### Matching a wanted band gap within crystals that contain zirconium

Which of these 13 crystals that contain zirconium has a band gap of 4.229 eV, within 0.100 eV? We calculate the band gap one candidate at a time with HSE06 in VASP. Before these calculations, the structures had been relaxed with PBE.

Listed below is the known mean atomic mass for each of the candidates.

```
candidate,structure,mean atomic mass (u)
ZrTi3O8,C222,30
BaSrZrTiO6,Pm,46
ZrGe2N4,R3m,42
ZrAl2PbO6,R32,45
ZrTiGe2O6,P4/mmm,38
ZrTi2GeO8,P2,32
ZrTi3O8,Pm,30
Zr4Co4BiSb3,P-43m,98
Sc2ZrHfO7,Cmc2_1,43
ZrTi2Pb3O9,P4mm,64
CaZrAl2O6,R32,28
ZrHf2TiO8,I-42m,52
ZrHf3N4,Pm-3m,85
```

The choice follows a trend seen for crystals that contain zirconium. Earlier results show that a higher mean atomic mass mostly comes with a smaller band gap.

1. First up is CaZrAl2O6, which gives 5.202 eV.
2. Too high, which points to a higher mean atomic mass. ZrGe2N4, at 42 u, gives 1.843 eV.
3. Drawing a line through the last two points, the target sits near a mean atomic mass of 32 u. ZrTi2GeO8 comes closest with 32 u and gives 4.265 eV.

The search stops with this crystal, since it is the one we were looking for.